Tuning the birefringence of BaTiO3 (P4mm) by biaxial strain in the (001) plane

For BaTiO3 (P4mm), we search for the biaxial strain in the (001) plane that gives a birefringence of -0.193 within 0.005. The runs use PBEsol in VASP. Calculations are available only at -2, -1, 0 and +1 %.

We start at 0 %. This gives -0.133. The value lies above the target. A second run, at +1 %, gives -0.095 and shows the direction.

The last two runs suggest, by a straight line, about −1.6 %. The closest setting we can use is −2 %. It yields -0.195. This value is close enough to -0.193. The search is complete after three runs.